For CsCl (CsCl type), the band gap should reach 5.63 eV, give or take 0.01 eV. The setting varied is the pressure, and each run uses r2SCAN in GPAW 26.7.0. Runs are available only at the following settings: 0, 1.5, 3, 4.5 and 6 GPa.

A first run at 0 GPa yields 5.91 eV. A first run at the edge of the range gave too high a value. There is nothing further out to try, so the search moves inward to 1.5 GPa, which yields 5.83 eV. The last step went the right way but not far enough, so the next run goes further, to 3 GPa. It gives 5.76 eV.

Drawing a straight line through the last two results puts the target near 5.8 GPa. The closest setting on offer is 6 GPa, and it gives 5.61 eV. The target lies between the results at 3 GPa and 6 GPa, so the next run is at 4.5 GPa, between the two. It gives 5.68 eV. Here the search runs out of settings. The result for 4.5 GPa and the result for 6 GPa sit on either side of 5.63 eV, but neither is within the tolerance. Of the two, 6 GPa comes closest with 5.61 eV. Joining the two results with a straight line reaches 5.63 eV near 5.6 GPa.